Which pressure gives ZnS (zinc blende) a lattice parameter a of 5.43 Å? The tolerance is 0.01 Å. Runs with PBE in Quantum ESPRESSO settle this. Each run must use one of the settings 0, 2, 4 and 6 GPa.

Starting at 4 GPa gives a value of 5.35 Å. The result up to now is too low. The relevant fact is that pressure usually shortens the lattice parameters. This points toward 2 GPa. At 2 GPa the value is 5.39 Å. A straight line through the two latest points reaches the target at roughly 0.0 GPa. The setting 0 GPa comes closest. The run there gives 5.43 Å. The result matches the target of 5.43 Å within the tolerance. The search stops after three runs.